At which biaxial strain in the (001) plane does the density of In2CdO4 (spinel) come to 6.897 g/cm³, within 0.005 g/cm³? Calculations with PET-MAD-S 1.6 in UPET 0.3.1 are used to answer this. Runs are possible at 0, +0.8, +1.6 and +2.4 % only, so the answer has to be one of these settings.

At 0 %, the first run yields 6.943 g/cm³. With the value too high, the choice of the next setting follows from the fact that stretching a crystal usually lowers its density. It is +1.6 %, with a result of 6.885 g/cm³.

Between 0 % and +1.6 % the value crosses the target. The next run, at +0.8 %, gives 6.912 g/cm³. No available setting reaches the target of 6.897 g/cm³ within the tolerance. It lies between the results for the neighbouring settings +0.8 % and +1.6 %, but neither comes close enough. The closest is +1.6 %, with 6.885 g/cm³, and a straight line between the two results reaches 6.897 g/cm³ at about +1.24 %.